# Films with (100) faces screened for a given ionisation energy

An ionisation energy of 4.237 eV, within 0.100 eV, is looked for among 10 films with (100) faces. Candidates are calculated singly with LDA in Quantum ESPRESSO. The crystal structures had been relaxed with r2SCAN before these calculations.

From earlier calculations, the following values of band gap are available for the candidates:

| candidate | crystal structure | film | band gap (eV) |
|---|---|---|---|
| V2O5(100) | Pmmn | 3.5 Å | 2.4 |
| SiC(100) | C2/m | 19.9 Å | 0.5 |
| Cd2TeSe(100) | Pmn2_1 | 8.9 Å | 1.2 |
| PbHBrO(100) | Pnma | 10.9 Å | 2.7 |
| Sc3InN4(100) | I4/mmm | 4.5 Å | 1.3 |
| GaB2N3(100) | Imm2 | 8.2 Å | 2.1 |
| SiO2(100) | C222_1 | 13.0 Å | 2.0 |
| CsCSN(100) | Pnma | 15.9 Å | 4.0 |
| SiGe(100) | Ama2 | 7.8 Å, H-capped | 1.1 |
| HfO2(100) | Pca2_1 | 10.4 Å | 4.1 |

The candidates were chosen with the help of a trend seen in earlier results for films with (100) faces: where the band gap is larger, the ionisation energy is mostly higher as well.

The first candidate is SiGe(100), for which 4.692 eV is obtained. Too high a value is found, so the search moves to a smaller band gap. For SiC(100), with 0.5 eV, 4.326 eV is obtained. With this, the sought crystal is found, and no further candidates were calculated.